The aim was to find the share of Hf replaced by Ti at which the volume per atom of HfN (rock salt) reached 10.72 Å³, within 0.09 Å³. Each run was a PET-OMAD-S calculation in UPET 0.3.1. Runs were possible only at 0, 25, 50, 75 and 100 %.

The first calculation was done at 25 % and gave 10.90 Å³. The value was above the target. With only one run the direction was unknown, so a second run followed at 50 %, giving 10.44 Å³. The search ended without a match. Settings 25 % and 50 % are neighbours, and their results bracketed 10.72 Å³, yet both fell outside the tolerance. 25 % came closest at 10.90 Å³, and linear interpolation placed the target near 35 %.